A crystal with the target ionisation energy among films with (100) faces

The aim of this search is an ionisation energy of 4.648 eV within 0.100 eV among 10 films with (100) faces. The ionisation energy of each candidate was calculated individually with r2SCAN in the unnamed code.

For reference, the candidates and their band gap, known from earlier calculations, are:

| candidate | crystal structure | film | band gap (eV) |
|---|---|---|---|
| Sc4InN5(100) | C2/m | 13.8 Å | 0.0 |
| Ba6Sn3Pb3Se4O14(100) | – | 9 Å, Se at the surface | 0.2 |
| Sc3GaIn2N6(100) | C2/m | 9.7 Å | 0.2 |
| SiC(100) | C2/m | 19.9 Å | 0.7 |
| AlGa2As3(100) | Imm2 | 6.0 Å | 0.6 |
| SnSiO4(100) | I-4 | 10.5 Å | 3.0 |
| GaInSb2(100) | Pmn2_1 | 4.5 Å | 1.3 |
| TiSiO4(100) | Cmmm | 15.7 Å | 1.3 |
| CdSO4(100) | Pmn2_1 | 9.8 Å | 3.6 |
| AlInBAs3(100) | Imm2 | 3.8 Å | 0.9 |

I picked the next candidate using a trend seen in earlier results for films with (100) faces, where those with a larger band gap mostly also have a higher ionisation energy.

The first candidate is GaInSb2(100), whose ionisation energy comes out as 5.050 eV. To bring the result down, I turned to AlInBAs3(100), which has a smaller band gap of 0.9 eV. Its result is 4.691 eV. The search therefore ends here, with this crystal as the one sought.